# Choice of share of In replaced by Al for a target Poisson's ratio of InN (zinc blende)

The aim is to find the share of In replaced by Al at which the Poisson's ratio of InN (zinc blende) reaches 0.2987, within 0.0030. Calculations with PBE in VASP 6.6.1 are used. The available settings are limited to 25, 50, 75 and 100 %.

We start at 75 % and obtain 0.2649. This lies below the target. To find the direction, a second run is made at 100 %, which gives 0.2422. The direction was wrong. A run on the other side, at 50 %, gives 0.2831. A straight line through the last two runs reaches the target at about 31 %. The nearest available setting, 25 %, gives 0.2974. This satisfies the target within tolerance, and the search ends.